Finding the pressure that gives YAlInN3 (Imm2) a chosen band gap

Using FLEUR with LDA, runs at several values of the pressure are made until the band gap of YAlInN3 (Imm2) is within 0.020 eV of 1.740 eV. Each crystal structure had first been relaxed with r2SCAN, and these calculations build on that. Runs are available only at the following settings: 0, 4, 8 and 16 GPa.

The first run, at 0 GPa, gives 1.319 eV. Since the first value, taken at one end of the available settings, was too low, the remaining candidates all lie on a single side. Next comes 8 GPa, and it gives 1.544 eV. From a straight line through the two latest results, the target should be reached at roughly 15.0 GPa. At 16 GPa, the nearest setting available, the result is 1.730 eV. That is within the tolerance of the target, so the search ends after three runs in total.

The following table gathers every run described so far, listed in the order they were done.

| pressure (GPa) | band gap (eV) |
|---|---|
| 0 | 1.319 |
| 8 | 1.544 |
| 16 | 1.730 |